The question is which of 14 crystals of space group R-3m that contain fluorine has a volume per atom of 17.31 Å³, to within 0.20 Å³. The volume per atom is calculated for one candidate at a time with PBE+U in VASP.

Known values of mean atomic mass for all candidates:

| candidate | mean atomic mass (u) |
|---|---|
| Cs4EuMg3F12 | 49.2 |
| Li5CoF8 | 17.5 |
| VTl2AgF6 | 68.2 |
| K4MnNi3F12 | 30.8 |
| Rb4CoNi3F12 | 40.2 |
| K2NaCr3F12 | 27.0 |
| Cs2Mn3SnF12 | 43.2 |
| VTl3F6 | 77.8 |
| Rb3Co2NiF9 | 40.3 |
| Cs2LiV3F12 | 36.3 |
| K2SrCo2F8 | 33.5 |
| Rb2MnCo3F12 | 35.0 |
| Cs4Fe3CoF12 | 49.3 |
| K2ZrNi3F12 | 31.9 |

The choice is steered by earlier results for crystals of space group R-3m that contain fluorine, in which mean atomic mass and volume per atom mostly rise together, a higher mean atomic mass going with a larger volume per atom.

1. First up is Li5CoF8, which gives 10.32 Å³.
2. Too low. Moving to a higher mean atomic mass, we try VTl3F6 (77.8 u), which gives 20.67 Å³.
3. Since that is too high, Cs4Fe3CoF12 is run next for its lower mean atomic mass (49.3 u). It gives 17.23 Å³.

That is the one. Three runs in all.